## Biaxial strain in the (0001) plane needed for a given density in CdHgS2 (P3m1)

This search varies the biaxial strain in the (0001) plane for CdHgS2 (P3m1). The target is a density of 6.210 g/cm³, give or take 0.008 g/cm³. The calculations use PET-OMAD-S in UPET 0.3.1. The runs are limited to -0.75, 0, +0.75 and +1.5 %.

A run at 0 % comes first. It gives 6.256 g/cm³.

The value so far is too high. We know that stretching a crystal usually lowers its density. This points to +0.75 % as the next setting. It gives 6.206 g/cm³.

The result lies within the tolerance. No further runs are needed.